Setting the pressure so that LuHfAlO5 (Amm2) has the required lattice parameter b

The lattice parameter b of LuHfAlO5 (Amm2) is to be brought to 3.830 Å, within 0.002 Å, by choosing the pressure. Each run is a PBEsol calculation in VASP. Only 0, 2, 4 and 6 GPa may be used as settings for the runs.

A first calculation at 0 GPa yields 3.844 Å. At present the value is too high. It is known that pressure usually shortens the lattice parameters, so the search moves to 2 GPa. This gives 3.829 Å. That is close enough to the target, so we stop here.